The task is to find, among 12 crystals of space group Pm that contain selenium, a crystal with a density of 7.3 g/cm³, within 0.1 g/cm³. The density is computed for one candidate after another, using rev-vdW-DF2 in VASP.

For all candidates, the mean atomic mass is known in advance. The values are as follows.

| candidate | mean atomic mass (u) |
|---|---|
| In2Sb2SeS | 97 |
| GeSnSe2 | 87 |
| WMo3TeSe3S4 | 80 |
| Ge4Se3S | 70 |
| ReWSe2S2 | 99 |
| SnPbSeS | 109 |
| ReSeS | 99 |
| Ge7SnSe6S2 | 73 |
| Ge2Sn2TeSe2S | 88 |
| HfSnTe2Se2 | 118 |
| Mo4Te3Se3S2 | 89 |
| SnPb3TeSe3 | 138 |

Earlier results for crystals of space group Pm that contain selenium show a trend. Those with a higher mean atomic mass mostly have a higher density. We use this to guide the choice.

First we take Ge7SnSe6S2. Its density is 5.2 g/cm³.

Too low. Next comes SnPbSeS, with a higher mean atomic mass of 109 u. It yields 6.7 g/cm³.

We draw a straight line through the last two results. It reaches the target near a mean atomic mass of 123 u. The closest candidate left is HfSnTe2Se2 (118 u), which gives 6.7 g/cm³.

The result falls short of the target. The next candidate should have a higher mean atomic mass. We take SnPb3TeSe3, whose mean atomic mass is 138 u, and obtain 7.5 g/cm³.

Step one is to fix the range. By the search rule and the results so far, the mean atomic mass of the wanted crystal lies between 118 u and 138 u. Step two is to compare the untried candidates with this range. No candidate falls within it. The closest result stays with SnPb3TeSe3, at 7.5 g/cm³.